### Adjusting strain along [001] under uniaxial stress to reach a set band gap for C (diamond)

This report covers a search for the strain along [001] under uniaxial stress that gives C (diamond) a band gap of 4.15 eV within 0.04 eV, based on PBE calculations in CP2K. Calculations are restricted to the settings 0, +1.5, +3 and +4.5 %.

At 0 %, the first calculation yields 4.36 eV. Setting +3 % was chosen next. The first run, at the end of the available range, had given a value above the target, which leaves only settings on one side. The run with +3 % gives 3.88 eV. A straight line through the two latest points meets the target near +1.3 %, so +1.5 % is chosen. Result: 4.12 eV. This is within tolerance of the target, and the search ends.